# The biaxial strain in the (010) plane required for a target volume per atom in Mg6SiGeSn (Imm2)

To locate the biaxial strain in the (010) plane that brings the volume per atom of Mg6SiGeSn (Imm2) to 23.46 Å³ (tolerance 0.04 Å³), we carried out a series of PBE calculations with GPAW 26.7.0. Calculations are available only at the following settings: 0, +0.8, +1.6 and +2.4 %.

An initial calculation at 0 % yields 23.19 Å³. Because stretching a crystal usually gives it more volume, a value that is too low indicates on which side the target lies. The next run was therefore made at +1.6 % and yielded 23.74 Å³. Drawing a straight line through the two most recent runs gives an estimate of about +0.79 %. The nearest setting available is +0.8 %, which yields 23.47 Å³. The result is within the tolerance, so no further runs were required.